**Dependence of the in-plane stress of GaInN2 (P3m1) on biaxial strain in the (0001) plane**

The aim was to find the biaxial strain in the (0001) plane that brings the in-plane stress of GaInN2 (P3m1) to -8.07 GPa, within 0.70 GPa. The calculations used PBEsol in VASP. The calculations are limited to -2.4, -1.2, +1.2 and +2.4 %.

At +2.4 %, the first calculation gave 6.55 GPa. So far the result is too high. It is known that more stretching needs more tensile stress. The search therefore moves to +1.2 %. There the value is 3.43 GPa. From the last two runs, a linear estimate puts the target at about -3.2 %. The run at the nearest setting, -2.4 %, yielded -7.81 GPa. This meets the tolerance. In total, the search required three runs.